The question for WSiC2 (P3m1) is at which biaxial strain in the (0001) plane its density reaches 8.640 g/cm³, within 0.010 g/cm³. We answer it with PBEsol calculations in VASP 6.6.1. For this study, runs are limited to -0.75, 0, +0.75 and +1.5 %, with nothing in between.

We start at 0 % and get 8.554 g/cm³. So far the result is too low. We know that stretching a crystal usually lowers its density, so that points to -0.75 % as the next setting. It gives 8.647 g/cm³. Good enough: it is inside the tolerance band around 8.640 g/cm³, so no further runs are needed.